Selecting from crystals of four elements by band gap

This entry identifies which of 13 crystals of four elements has a band gap of 1.6 eV, within 0.2 eV. It calculates the band gap for one candidate at a time with GLLB-SC in GPAW. The geometries rest on a prior relaxation with r2SCAN, a different method from the one used for the values.

The table below gives the known mean atomic mass for all candidates.

| candidate | structure | mean atomic mass (u) |
|---|---|---|
| Al2GaAsP2 | Imm2 | 43 |
| MgVAsO6 | Cm | 27 |
| Ba2TiSnO6 | P4/mmm | 54 |
| Ba2GeTe2Se2 | P2_1/m | 109 |
| Ba2SnPbS4 | P2_1 | 91 |
| Mg2TiGeO6 | R3 | 27 |
| CsPbBrCl2 | P4/mmm | 98 |
| Ba2TiSnO6 | P4mm | 54 |
| ScGe3H3O6 | R3m | 28 |
| Mg2SiGeN4 | P2_1 | 26 |
| Zr2SiGeO8 | Cm | 34 |
| Be2SiSnP4 | I-4 | 36 |
| KAs4BrO6 | P6/mmm | 43 |

In earlier results for crystals of four elements, the band gap is mostly smaller when the mean atomic mass is higher. The candidates are chosen with this in mind.

The first result, for MgVAsO6, is 4.0 eV. The value is too high, so Ba2SnPbS4, with a higher mean atomic mass of 91 u, comes next and gives 2.7 eV. Since the value lies above the target, the search picks Ba2GeTe2Se2, whose mean atomic mass of 109 u is higher. It gives 1.8 eV. The search ends here, after three runs, with this crystal as the answer.